### Searching among crystals that contain lithium for a target effective electron mass

Among 8 crystals that contain lithium, a crystal is sought with an effective electron mass of 0.280 mₑ, within a tolerance of 0.006 mₑ. The effective electron mass of each candidate is calculated in turn with TPSS, using VASP 6.6.1. For each candidate, the minimum direct gap has been determined in earlier calculations. These values are collected below.

| candidate | structure | minimum direct gap (eV) |
|---|---|---|
| KLiTe | P4/nmm | 2.677 |
| NaLiCl2 | P4/mmm | 5.719 |
| Li2Te | antifluorite | 3.308 |
| LiInO2 | I4_1/amd | 2.520 |
| LiYO2 | I4_1/amd | 4.452 |
| LiAlO2 | I4_1/amd | 6.389 |
| LiGaO2 | I4_1/amd | 3.732 |
| CsLiTe | P4/nmm | 2.634 |

In earlier results for crystals that contain lithium, the minimum direct gap and the effective electron mass mostly rise together, those with a larger minimum direct gap having a larger effective electron mass. This serves as a guide to the choice.

The first calculation, for LiAlO2, gives an effective electron mass of 0.433 mₑ. To lower the result, the search moves to a smaller minimum direct gap, selecting Li2Te (3.308 eV). The value obtained is 0.354 mₑ. Being too high, this value points to a crystal with a smaller minimum direct gap. CsLiTe, with 2.634 eV, is calculated next and gives 0.364 mₑ. Against the expected tendency, CsLiTe lies further from the target than before. The minimum direct gap evidently does not determine the outcome on its own, and the search proceeds. Being too high, this value points to a crystal with a smaller minimum direct gap. LiInO2, with 2.520 eV, is calculated next and gives 0.282 mₑ. The result matches the target of 0.280 mₑ, so this crystal is the one sought.